# Search over biaxial strain in the (10-10) plane for a given band gap in GeTe (R3m)

GLLB-SC calculations in GPAW 26.7.0 are used to find at which biaxial strain in the (10-10) plane the band gap of GeTe (R3m) equals 0.869 eV, within 0.010 eV. Structures used here come from an earlier relaxation with r2SCAN. Calculations can be carried out only at the following settings: -2.4, -1.6, -0.8 and 0 %.

The search starts at −1.6 %, which gives 0.633 eV.

This is too low, and one run does not show which way to go, so a second run is made at 0 %. It gives 0.875 eV.

This is within the tolerance of the target, and the search ends.

Between the runs, interpolation puts the point of exactly 0.869 eV at about −0.040 %.